Finding the biaxial strain in the (001) plane that gives Ba2TiSnO6 (Amm2) a target volume per atom

At which biaxial strain in the (001) plane does the volume per atom of Ba2TiSnO6 (Amm2) come to 13.690 Å³, within 0.020 Å³? To answer this, PBEsol calculations are run in Quantum ESPRESSO 7.5 at several settings. Calculations are possible at -1, -0.5, 0, +0.5 and +1 %. Settings in between these values are not covered.

A first run is made at +0.5 %. It gives 13.598 Å³. So far the value is too low. It is known that stretching a crystal usually gives it more volume, and this points to +1 % as the next setting. The run there returns 13.694 Å³. At +1 % the value is 13.694 Å³, which is within the tolerance. The search is complete after two runs.